Calculations with PBE+D3(BJ) in CP2K were used to find the share of Sb replaced by P giving AlSb (zinc blende) an effective hole mass of 0.263 mₑ, within 0.009 mₑ. The set of settings was fixed in advance at 0, 25, 50, 75 and 100 %, so runs could be made at these values only.

The search began at 50 %, which gave 0.242 mₑ. The result fell short of the target, but a single run gave no direction. A second run at 25 % gave 0.205 mₑ. The last two runs, joined by a straight line, met the target near 64 %. The next run used 75 %, as near as was available, and gave 0.288 mₑ. No setting met the tolerance. The target of 0.263 mₑ lay between the results for the neighbouring settings 50 % and 75 %, but neither was close enough. The closer of the two was 50 %, with 0.242 mₑ. A straight line between the two results reached the target at about 61 %.